Which of 12 crystals that contain silicon has a minimum direct gap of 5.117 eV, to within 0.200 eV? Candidates are calculated one after another with PBE0 in VASP. The calculations start from structures that had already been relaxed at the PBEsol level. The table below gives the known mean atomic mass for every candidate.

| candidate | mean atomic mass (u) |
|---|---|
| SiGe15 (Pm) | 69.85 |
| Si3GeO8 (C2/m) | 23.74 |
| Si3N4 (P6_3/m) | 20.04 |
| Ti3SiO8 (Cmmm) | 24.97 |
| Cu2HgSiSe4 (I-4) | 83.96 |
| SiPbC2 (P3m1) | 64.83 |
| SiGeSn2O8 (Cmm2) | 38.84 |
| CaTiSiO5 (C2/c) | 24.50 |
| HfSiO4 (Cmmm) | 45.10 |
| LaScSi2O7 (C2) | 32.00 |
| ZnCdSi2O6 (R3) | 33.00 |
| SiC (zinc blende) | 20.05 |

Earlier results for crystals that contain silicon show that those with a higher mean atomic mass mostly have a smaller minimum direct gap. This trend guides the choice of the next candidate.

Si3GeO8 is taken as the starting candidate, and its minimum direct gap is found to be 6.733 eV.

Too high, so SiGeSn2O8 is tried next, with a higher mean atomic mass of 38.84 u. Its result is 4.092 eV.

The straight line defined by the last two results meets the target at a mean atomic mass of approximately 32.98 u. The next calculation is therefore for ZnCdSi2O6, whose mean atomic mass of 33.00 u is the closest available, and it gives 5.776 eV.

The search ends here without a match. Judging by the results obtained so far and by the rule that guided the search, the crystal sought should have a mean atomic mass between 33.00 u and 38.84 u, yet none of the candidates not yet computed falls within that interval. The closest value found was that of ZnCdSi2O6, at 5.776 eV.